Locating the pressure that yields a desired minimum optical phonon frequency for TiH2 (I4/mmm)

For TiH2 (I4/mmm), we vary the pressure until the minimum optical phonon frequency matches 1197.44 cm⁻¹ to within 5.00 cm⁻¹, calculated with PET-OMAD-S in UPET. Only the settings 0, 3, 6, 9 and 12 GPa are admissible for the calculations.

At 0 GPa, the initial calculation yields 1152.41 cm⁻¹. The opening run at the edge of the range produced a value that is too low. With one side excluded, the search continues at 3 GPa, which yields 1177.63 cm⁻¹. A straight line through the last two runs reaches the target at about 5.4 GPa. The nearest available setting, 6 GPa, gives 1199.16 cm⁻¹. No further adjustment is required, as this result meets the tolerance.

The table below summarizes every run in chronological order.

| pressure (GPa) | min. optical phonon at Γ (cm⁻¹) |
|---|---|
| 0 | 1152.41 |
| 3 | 1177.63 |
| 6 | 1199.16 |